### Finding a crystal with a target formation energy among crystals that contain molybdenum

The task is to find, among 10 crystals that contain molybdenum, a crystal with a formation energy of −0.43 eV/atom within 0.10 eV/atom. We calculate one candidate after another with PBEsol, using VASP.

Earlier calculations give the volume per atom of each candidate, as listed below.

```
candidate,volume per atom (Å³)
Mo3P (I-42m),14.2
NiMo2 (fluorite),15.3
Ba2VMoO6 (P4/mmm),12.4
PtWMo2 (P4/mmm),15.2
NbMo (P2_1/m),16.3
BaSrMo2O6 (Fm-3m),12.7
InFeCuMo (P4mm),14.6
Ti3CrMo2N6 (P-6),10.0
NbMoN2 (R-3m),10.2
CrMoO6 (Pmm2),13.8
```

The choice follows a trend from earlier results. In crystals that contain molybdenum, the formation energy is mostly higher when the volume per atom is larger. The first candidate is CrMoO6, and its formation energy is −1.73 eV/atom. The value falls short of the target. We therefore try NiMo2, which has a larger volume per atom of 15.3 Å³, and obtain 0.71 eV/atom. We fit a straight line to the last two results and obtain a volume per atom of about 14.6 Å³ for the target. The closest remaining candidate, InFeCuMo with 14.6 Å³, gives 0.36 eV/atom. Since the last value is too high, the next candidate is Mo3P, with a smaller volume per atom of 14.2 Å³. We obtain −0.42 eV/atom. This matches −0.43 eV/atom within the tolerance, so the search ends here after four runs.